### Tuning the lattice parameter c of SrPbP (P-6m2) by pressure

Which pressure gives SrPbP (P-6m2) a lattice parameter c of 4.0383 Å within 0.0200 Å? Calculations with PBE in Quantum ESPRESSO answer this. Only 0, 2, 4 and 6 GPa can be used as settings for the runs.

The first run, at 4 GPa, gives 4.1142 Å.

The current value is too high. It is known that pressure usually shortens the lattice parameters. Accordingly, 6 GPa comes next and yields 4.0244 Å.

This meets the target within the tolerance, which ends the search.

Interpolation between the runs puts the exact value of 4.0383 Å at about 5.69 GPa.